### Finding the pressure at which Ba4NbInO8 (C2/m) reaches a target lattice parameter a

Here the pressure is varied until the lattice parameter a of Ba4NbInO8 (C2/m) comes to 13.840 Å, allowing 0.020 Å either way. Each run is an r2SCAN calculation in VASP. Of all the settings one might want, only 0, 3, 6 and 12 GPa can actually be computed.

The first run, at 3 GPa, gives 13.952 Å. Here it helps to recall that pressure usually shortens the lattice parameters. The value is currently too high, so the next run uses 12 GPa and gives 13.676 Å. Drawing a straight line through the last two points puts the target near 6.7 GPa. I used 6 GPa, the closest available setting, and got 13.848 Å. That falls within the tolerance around the target, which ends the search.